The question was which of these 10 crystals that contain cobalt has a product of resistivity and mean free path of 6.893 ×10⁻¹⁶ Ω m², give or take 0.200 ×10⁻¹⁶ Ω m². I ran the candidates one by one with PBE in GPAW 26.7.0.

The table lists the Fermi velocity of every candidate. These values come from earlier calculations.

| candidate | structure | mean Fermi velocity (×10⁵ m/s) |
|---|---|---|
| AlCoPt | P3m1 | 2.89 |
| Al3Co | P4/mmm | 5.78 |
| CoIr | R-3m | 3.83 |
| Co2Si | antifluorite | 2.97 |
| Al2CoRu | Heusler | 4.59 |
| Co2Cu | CdI2 type | 3.98 |
| Co2AgSn | Heusler | 2.73 |
| CoCu | WC type | 3.28 |
| CoAs | NiAs type | 4.47 |
| Al2CoCu | Heusler | 5.37 |

The choice follows a trend seen for crystals that contain cobalt: where the Fermi velocity is higher, the product of resistivity and mean free path is mostly larger too.

The first run was for AlCoPt. It gave a product of resistivity and mean free path of 9.616 ×10⁻¹⁶ Ω m². That is too high, so I picked a crystal with a lower Fermi velocity: Co2AgSn, at 2.73 ×10⁵ m/s. It gave 6.954 ×10⁻¹⁶ Ω m². That matches 6.893 ×10⁻¹⁶ Ω m² within the tolerance. This is the one. It took two runs.